At which biaxial strain in the (010) plane does the density of V2WMoTe8 (Pmm2) reach 7.94 g/cm³? A deviation of 0.02 g/cm³ is allowed. The runs use rev-vdW-DF2 in VASP. The settings at which a calculation may be performed are restricted to -1.5, -0.75, 0, +0.75 and +1.5 %.

At 0 %, the first run yields 7.80 g/cm³. So far the result was too low. It is known that stretching a crystal usually lowers its density. That pointed to -1.5 % as the next setting. The run gave 7.94 g/cm³. The target is 7.94 g/cm³, and this is within the tolerance. We stop here.